We want to find the biaxial strain in the (0001) plane at which BaSr2Ti3O9 (P-3m1) has a density of 5.130 g/cm³, give or take 0.008 g/cm³. To do so, we run calculations with SevenNet-l3i5 in SevenNet 0.13.0. Only the following settings can be computed: 0, +0.75, +1.5 and +2.25 %.

Starting at 0 %, the calculation returns 5.289 g/cm³. It is known that stretching a crystal usually lowers its density. Because the result obtained so far is too high, the next run uses +0.75 %, and it yields 5.235 g/cm³. A linear estimate from the last two runs puts the target near +2.21 %. The nearest setting we can use is +2.25 %, and it yields 5.129 g/cm³. The value now falls within the accepted range around the target, so the search is complete after three runs.